A target strain normal to the plane of −1.84 %, with a tolerance of 0.20 %, is set for Fe2Ni (I4/mmm). The required biaxial strain in the (001) plane is located by calculations with MACE-MPA-0 in MACE 0.3.16. The available settings are limited to -1.6, -0.8, +0.8 and +1.6 %.

The initial calculation is performed at +0.8 % and yields −0.87 %. The value obtained so far is too high. Since a crystal that is stretched in a plane usually gets thinner across it, +1.6 % was run next, and −1.83 % was obtained. The target of −1.84 % is thereby met within the tolerance. No further runs are needed.